Finding the pressure that gives Ga2S3 (Imm2) the wanted density

Here the target is a density of 4.161 g/cm³ for Ga2S3 (Imm2), within 0.020 g/cm³, and the quantity we vary is the pressure. Calculations are done with PET-OMAD-S in UPET. Keep in mind that calculations are available only at 0, 2, 4 and 6 GPa, so the answer has to be one of these settings.

At 2 GPa, the first calculation yields 3.880 g/cm³. So far the result is too low. Recall that pressure raises the density. Following that, we try 4 GPa next and obtain 4.039 g/cm³.

A straight line through the last two runs reaches the target at about 5.5 GPa. The nearest available setting is 6 GPa, which gives 4.174 g/cm³. This meets the target of 4.161 g/cm³ within the tolerance, so no further runs are needed.